The question here is which of 17 arsenic-doped crystals that contain tin has a change in volume per atom of −1.4 %, to within 0.2 %. I calculated the change in volume per atom of the candidates one after another with PBE, using VASP.

The distance to the site's neighbours of every candidate is known from earlier calculations and is given in the following table.

```
candidate,crystal structure,defect,mean distance to neighbours (Å)
SiGe2Sn3,P3m1,"As-doped, cell of 24 atoms",2.704
SiGe4Sn,P3m1,"As-doped, cell of 36 atoms",2.567
NbSnS2,P6_3/mmc,"As-doped, cell of 32 atoms",2.707
Si11Sn,Cm,"As-doped, cell of 36 atoms",2.533
Sn2TeSe,R-3m,"As-doped, cell of 28 atoms",2.941
Si3Sn,R3,"As-doped, cell of 24 atoms",2.561
InAg6Sn,P4/mmm,"As-doped, cell of 32 atoms",2.980
Sn2Pb3S5,C2/m,"As-doped, cell of 30 atoms",2.942
Cu2SnBi,P-6m2,"As-doped, cell of 32 atoms",2.677
Sn2Pb2SeS3,R3m,"As-doped, cell of 32 atoms",2.915
Si6Ge5Sn,Cm,"As-doped, cell of 24 atoms",2.532
SiGe2Sn,P3m1,"As-doped, cell of 32 atoms",2.542
Si5Ge2SnC4,P3m1,"As-doped, cell of 36 atoms",2.395
CdSnSbP,R3m,"As-doped, cell of 28 atoms",2.664
SnP2O7,P-1,"As-doped, cell of 40 atoms",2.280
Mg6HgSn,P4/mmm,"As-doped, cell of 32 atoms",3.131
SiGeSn,P3m1,"As-doped, cell of 24 atoms",2.657
```

I chose candidates using a trend seen in earlier results for arsenic-doped crystals that contain tin: those with a larger distance to the site's neighbours mostly have a smaller change in volume per atom.

1. The search opened with As-doped NbSnS2, which yielded −0.5 %.
2. This is too high, so I turned to a crystal with a larger distance to the site's neighbours: As-doped Sn2Pb2SeS3, whose distance to the site's neighbours is 2.915 Å. It gave −0.7 %.
3. That is too high. Moving to a larger distance to the site's neighbours, I calculated As-doped Sn2Pb3S5, whose distance to the site's neighbours is 2.942 Å, and found −0.7 %.
4. The value exceeds the target. I therefore chose a candidate with a larger distance to the site's neighbours, namely As-doped InAg6Sn (2.980 Å), and obtained −0.8 %.
5. Since the result is above the target, the next candidate was As-doped Mg6HgSn, with a larger distance to the site's neighbours of 3.131 Å. This gave −1.5 %.

This agrees with −1.4 % within the tolerance, so no further candidates needed to be examined.